The aim is the biaxial strain in the (001) plane at which BaScInSi2 (Cmmm) has a density of 4.603 g/cm³ (tolerance 0.006 g/cm³). Runs were done with PBE in VASP. There are no runs outside -2.4, -1.2, 0, +1.2 and +2.4 %, so intermediate settings cannot be checked.

First run, at +1.2 %: 4.615 g/cm³. The value so far is too high. Since stretching a crystal usually lowers its density, the next setting to try is +2.4 %, which gives 4.599 g/cm³. The target was 4.603 g/cm³, and this result is within the tolerance, which ends the search. If exactly 4.603 g/cm³ is wanted, interpolating the runs gives roughly +2.10 %.